The band gap of 10 crystals of space group P-3m1 is computed candidate by candidate at the GLLB-SC level in GPAW 26.7.0 until a value of 5.5 eV within 0.2 eV is obtained. The geometries used here were obtained from an earlier relaxation with r2SCAN. The mean atomic mass of each candidate, known beforehand, is listed below.

```
candidate   mean atomic mass (u)
CaZn2P2                    46.56
SrCa2As2                   63.52
CaMg2Bi2                  101.33
BaCd2As2                  102.40
TiSiO4                     23.32
Ba3MgNb2O9                 51.07
Na2PdC2                    35.28
Cs2TiF6                    47.52
CaCd2As2                   82.95
Mg3Sb2                     63.29
```

The choice of candidates is guided by earlier results for crystals of space group P-3m1, in which those with a higher mean atomic mass mostly show a smaller band gap.

1. Calculation of the first candidate, Mg3Sb2, gives 1.0 eV.
2. A lower mean atomic mass is sought next because the value is too low, and TiSiO4, with a mean atomic mass of 23.32 u, gives 5.6 eV.

This result is within the tolerance, so this crystal was identified as the one sought.